## Finding the strain along [1-100] under uniaxial stress that gives NbN (WC type) a chosen minimum optical phonon frequency

The task is to find the strain along [1-100] under uniaxial stress at which the minimum optical phonon frequency of NbN (WC type) reaches 516 cm⁻¹, within 1 cm⁻¹. We answer this with PBEsol calculations in VASP. Calculations are available only at the following settings: 0, +1, +2 and +3 %.

A first run at 0 % yields 526 cm⁻¹.

The first run used the setting at one end of the available range, and its result was too high. That leaves only the settings on one side, so the workflow moves on to +2 %, which gives 516 cm⁻¹.

That is close enough to 516 cm⁻¹ to fall within the tolerance, and the search stops after two runs.